Search over biaxial strain in the (100) plane for a chosen in-plane stress of Hf4Se7S (Cm)

The target is an in-plane stress of 2.9 GPa for Hf4Se7S (Cm), with a tolerance of 0.3 GPa. The setting varied is the biaxial strain in the (100) plane. Each run uses PBE+D3(BJ) in GPAW. Calculations are available only at -2.4, -1.2, +1.2 and +2.4 %.

The starting point is +1.2 %. There the value is 1.6 GPa. A result that is too low calls for a change of setting. The change is chosen because more stretching needs more tensile stress. +2.4 % is taken next. It yields 3.1 GPa. The result matches the target of 2.9 GPa within the tolerance. No further run is needed. An exact value of 2.9 GPa corresponds to about +2.24 %, by interpolation between the runs.